Goal: find the share of Mg replaced by Be at which the volume per atom of Mg3B2O6 (Pnnm) equals 7.0 Å³ to within 0.1 Å³. Method: PBEsol calculations in VASP. The available settings are 0, 33.3, 66.7, 83.3 and 100 %. Values between them cannot be run.

We start at 83.3 %. The result is 7.3 Å³.

The value is above the target. With only one run we cannot tell which way to move, so we try 66.7 %. The result is 7.6 Å³.

The linear estimate from the last two runs is about 100 %. At 100 %, the nearest available setting, the result is 6.9 Å³.

This result is within the tolerance, and the search ends after three runs.